### ZrTiSi2 (P2_1/m): setting the mean nearest-neighbour distance by changing the biaxial strain in the (010) plane

This search looks for the biaxial strain in the (010) plane at which the mean nearest-neighbour distance of ZrTiSi2 (P2_1/m) comes to 2.5299 Å, within 0.0006 Å. Each run uses MACE-MPA-0 in MACE. Only the values -0.5, 0, +0.5 and +1 % can be sampled in the calculations.

At -0.5 %, the first run gives 2.5264 Å.

The value so far is too low. We know that stretching a crystal usually moves its atoms apart. The next run therefore used +0.5 %. It gave 2.5344 Å.

From a straight line through the last two points, the target lies at about -0.06 %. The run at 0 % gives 2.5303 Å.

This meets the target of 2.5299 Å within the tolerance. The search ends.

For reference, every run is listed below in the order it was made.

| strain (%) | mean nearest-neighbour distance (Å) |
|---|---|
| -0.5 | 2.5264 |
| 0.5 | 2.5344 |
| 0 | 2.5303 |